Objective: the share of Al replaced by In at which AlGaO3 (R-3) has a lattice parameter a of 4.914 Å, to within 0.020 Å. Method: MACE-MPA-0 as implemented in MACE 0.3.16. Calculations are available only at the following settings: 0, 25, 50, 75 and 100 %.

At 25 %, the initial calculation yields 5.024 Å.

The result is above the target. A single run does not indicate the direction, so 75 % is tested next, giving 5.206 Å.

The step went the wrong way. A run on the opposite side, at 0 %, gives 4.921 Å.

As this is within tolerance of the target value, no further runs are needed.

The following table gives each run described above, in the order in which it was made.

```json
[
  {"share replaced (%)": 25, "a (Å)": 5.024},
  {"share replaced (%)": 75, "a (Å)": 5.206},
  {"share replaced (%)": 0, "a (Å)": 4.921}
]
```